Which of the crystals that contain aluminium has the wanted bulk modulus

Which of these 13 crystals that contain aluminium has a bulk modulus of 160.74 GPa, within 7.00 GPa? I answered this with PET-OMat-S calculations in UPET, one candidate after another.

From earlier calculations I already have the volume per atom for every candidate, listed below.

| candidate | volume per atom (Å³) |
|---|---|
| CsRbAl2Cl6 (F-43m) | 29.30 |
| Sc2AlGaN4 (Pmmm) | 10.51 |
| Al2GaInN4 (P-42m) | 12.14 |
| Al5GaSb5P (Pm) | 28.42 |
| LaAl3Ni (I4mm) | 19.33 |
| AlSb5P6 (Pm) | 23.18 |
| AlGa4P5 (R3m) | 20.87 |
| Sc3Al2InN6 (Cm) | 10.84 |
| Al3In3As5P (P3m1) | 25.92 |
| AlIn3Pt2 (Cmmm) | 21.35 |
| Al3Ga4BAs4N4 (P3m1) | 16.08 |
| AlGaBiP (Pmm2) | 26.62 |
| LuScAl4O8 (C2/m) | 11.24 |

In earlier results for crystals that contain aluminium, the volume per atom and the bulk modulus mostly move in opposite directions, with a larger volume per atom usually meaning a lower bulk modulus. This guides my choice. For Al3Ga4BAs4N4, the first candidate, I get 94.74 GPa. The result is too low. Next is Sc2AlGaN4, whose volume per atom is smaller at 10.51 Å³, and it gives 199.87 GPa. Drawing a straight line through the two most recent results, the target corresponds to a volume per atom of roughly 12.58 Å³. Of the candidates left, Al2GaInN4 (12.14 Å³) is nearest, and its result is 164.54 GPa. This crystal meets the target within the tolerance, and I stopped after three runs.